For LaRu4Sb12 (Im-3), the strain along [001] under uniaxial stress is sought at which its volume per atom comes to 23.31 Å³, within 0.02 Å³, by means of PBEsol calculations performed with VASP 6.6.1. Calculations are available only at -0.75, 0, +0.75 and +1.5 %, so the answer can be given only in terms of these settings.

Starting at 0 %, the first run returns 23.40 Å³.

The value obtained so far is too high, and since stretching a crystal usually gives it more volume, the next run was placed at -0.75 %, which gave 23.30 Å³.

With this value inside the tolerance, the search is complete, having taken two runs in total.